Calculations with PBEsol in CP2K were used to find which of 12 crystals that contain gold has a mean nearest-neighbour distance of 2.3328 Å, within 0.0100 Å. We calculated one candidate at a time.

For all candidates, the mean atomic mass is known in advance, as listed below.

```
candidate          mean atomic mass (u)
AuPt (WC type)                   196.03
CoNiAu2Sn4 (P2/m)                123.30
AgAu3Sn4 (Pmma)                  146.70
ScAu (CsCl type)                 120.96
Ni2AuSn (Heusler)                108.27
TiInAu2 (Heusler)                139.16
Au3Pd (Pmm2)                     174.33
InAu3 (Pmm2)                     176.43
Au2GeS3 (Fdd2)                    93.79
InAu2Sn (P-6m2)                  156.87
AuPtGe7Sn (P1)                   101.92
Co2AuSn (P4/mmm)                 108.39
```

For crystals that contain gold, earlier results indicate that the mean nearest-neighbour distance is mostly larger where the mean atomic mass is higher. The choice of candidates follows this trend. We started with Ni2AuSn, which gave 2.6645 Å. The last result exceeded the target. We therefore moved to a lower mean atomic mass and calculated Au2GeS3 (93.79 u), obtaining 2.3317 Å. It is therefore the crystal that was looked for. The search required two runs.